K (fcc): which share of K replaced by Ag gives a lattice parameter a of 4.3054 Å, to within 0.1000 Å? Calculations with PBEsol in Quantum ESPRESSO should answer this. Calculations are limited to the settings 0, 25, 75 and 100 %.

Began at 0 % and got 6.5699 Å. An end setting was used first and its value is too high. Only one side is left to search, and 25 % comes next, with 5.6211 Å.

From a linear estimate the target lies at about 60 %. The run at 75 %, as near as is available, gives 4.3747 Å. This is close enough to 4.3054 Å, so the search ends here, after three runs.